# Adjusting pressure to bring Pt2SiGe (P4/mmm) to a target volume per atom

Question: at which pressure does the volume per atom of Pt2SiGe (P4/mmm) reach 15.53 Å³, within 0.04 Å³? I answer it with PET-OMat-S calculations in UPET 0.3.1. Runs are possible at 0, 2, 4 and 8 GPa only, so I have to work with those points.

First run at 0 GPa: 15.76 Å³. The last result is too high, and pressure lowers the volume per atom. I therefore chose 2 GPa as the next setting. Result: 15.54 Å³. Close enough to 15.53 Å³. I stop the search after two runs.